Which of these 13 crystals of space group P-1 has a minimum direct gap of 6.604 eV, give or take 0.200 eV? We work through them one by one with r2SCAN runs in the unnamed code. Below is the mean nearest-neighbour distance per candidate, as found in earlier calculations.

```
candidate      mean nearest-neighbour distance (Å)
TaVO5                                       1.7913
Sc8Al2GaInN12                               2.1746
NbAlO4                                      1.7950
RuP4                                        2.2118
RbKAs2F12                                   1.8866
Si4GeC                                      1.9991
CuPbAsO4                                    1.8111
CsKTl2O2                                    2.4926
NbAsO4                                      1.8109
LiGaMo2O8                                   1.7979
Al2SiO5                                     1.7167
RuP3                                        2.2282
NbBiO4                                      1.9762
```

For crystals of space group P-1, past results show mean nearest-neighbour distance and minimum direct gap mostly moving in opposite directions: a larger mean nearest-neighbour distance, a smaller minimum direct gap. That steers the search.

We started with NbAlO4. Its minimum direct gap comes out at 3.350 eV.

Below target. Next is Al2SiO5, with a smaller mean nearest-neighbour distance (1.7167 Å). Result: 6.742 eV.

That matches 6.604 eV within the tolerance, so this is our crystal.